### Finding a crystal with a wanted minimum direct gap among crystals of three elements

The task is to pick from 9 crystals of three elements the one whose minimum direct gap is 1.51 eV, to within 0.09 eV. Each candidate in turn is calculated with PBEsol, using FLEUR MaX-R8.1. Before these calculations, each structure was relaxed with r2SCAN.

We already have the mean atomic mass for all candidates. The table lists it.

```
candidate	mean atomic mass (u)
SrMg2As2 (P-3m1)	57
KInS2 (R-3m)	55
GaBN2 (P-4m2)	27
MgGeN2 (I-42d)	31
YOF (R-3m)	41
LaAlO3 (R-3c)	43
MgZrN2 (R-3m)	36
ScAgO2 (R-3m)	46
HfRhBi (half-Heusler)	163
```

Among crystals of three elements, those with a higher mean atomic mass mostly have a smaller minimum direct gap, according to earlier results. The search follows this. The first calculation, for ScAgO2, gives a minimum direct gap of 2.75 eV. The value is too high. Next comes SrMg2As2, whose mean atomic mass is higher, at 57 u. It gives 1.47 eV. This is the crystal we looked for.